The question addressed here is which biaxial strain in the (0001) plane yields a phonon-limited electron mobility at 300 K normal to the strained plane of 360.6 cm²/(V s) for AlN (wurtzite), within 10.0 cm²/(V s). It is answered by PBEsol calculations in Quantum ESPRESSO. For the mobility, the bands were fitted to HSE06 in VASP, and the electron–phonon couplings come from a GGA in Quantum ESPRESSO. Only the settings 0, +1.5, +3 and +4.5 % could be sampled in the runs.

The initial run is performed at 0 % and gives 554.8 cm²/(V s). Since the value at the extreme setting used first was too high, the search was continued on the only remaining side, with +1.5 %. A value of 453.4 cm²/(V s) was obtained. The last two runs define a straight line that meets the target near +2.9 %. The closest setting that can be used is +3 %, which gives 358.2 cm²/(V s). Since the deviation from 360.6 cm²/(V s) is within the tolerance, this setting was accepted and the search was terminated after three runs.